## The biaxial strain in the (0001) plane at which Ti2TeSe3 (P3m1) attains a chosen in-plane stress

We ask at which biaxial strain in the (0001) plane the in-plane stress of Ti2TeSe3 (P3m1) reaches -0.57 GPa, within 0.10 GPa, and answer this with PBE+D3(BJ) calculations in VASP. Runs are available at -1, -0.5, +0.5 and +1 % and at no other settings.

The first run, at +0.5 %, gives 0.55 GPa.

The value so far is too high. Since more stretching needs more tensile stress, the next run moved to -0.5 %, which gave -0.54 GPa.

The result falls within the tolerance, so this setting is the one we keep.